### Finding a crystal among crystals of space group I4/mmm that contain silicon that has the wanted volume per atom

The aim is to find, among 10 crystals of space group I4/mmm that contain silicon, one with a volume per atom of 12.661 Å³, within 0.200 Å³. We calculate the volume per atom for one candidate at a time with PET-OMat-S in UPET. We already have the mean atomic mass for all candidates, as shown here:

| candidate | mean atomic mass (u) |
|---|---|
| LaIr2Si2 | 115.90 |
| CaCu2Si2 | 44.67 |
| TaCo2Si2 | 71.00 |
| PrAg2Si2 | 82.56 |
| ScCo2Si2 | 43.80 |
| NiSi2 | 38.29 |
| YCo2Si2 | 52.59 |
| CeCo2Si2 | 62.83 |
| Ni2PdSi6 | 43.59 |
| LaCo2Si2 | 62.59 |

In earlier results for crystals of space group I4/mmm that contain silicon, the ones with a higher mean atomic mass have mostly had a larger volume per atom too. We use this to pick the next candidate. We start with LaIr2Si2, which gives 17.750 Å³. Since that is too high, we pick CeCo2Si2, whose mean atomic mass is lower at 62.83 u. Its result is 15.183 Å³. That is too high, so next comes a crystal with a lower mean atomic mass: NiSi2, at 38.29 u. It gives 12.779 Å³. That matches the target of 12.661 Å³, so the search ends here.